# PbTe (rock salt): adjusting strain along [110] under uniaxial stress to reach a prescribed band gap

This search seeks the strain along [110] under uniaxial stress for which PbTe (rock salt) has a band gap of 1.192 eV, with a tolerance of 0.010 eV. Each run is an HSE06 calculation performed in PySCF. Prior to these calculations, all structures were relaxed with r2SCAN. Within this study, a crystal can be evaluated at 0, +0.75, +1.5 and +2.25 % only.

The initial setting is 0 %. This gives 1.223 eV.

The first run lay at the limit of the available settings, and its value is too high. Of the settings left, +1.5 % is taken next. The result is 1.106 eV.

Since the target falls between the values obtained at 0 % and +1.5 %, an intermediate setting, +0.75 %, is chosen next. This yields 1.167 eV.

The search ends without a setting that satisfies the tolerance. Between the neighbouring settings 0 % and +0.75 % the result passes the target of 1.192 eV, but neither is close enough. The best available is +0.75 %, at 1.167 eV. Linear interpolation places the target at about +0.42 %.

The table that follows lists each of the runs described above, ordered as they were performed.

| strain (%) | band gap (eV) |
|---|---|
| 0 | 1.223 |
| 1.5 | 1.106 |
| 0.75 | 1.167 |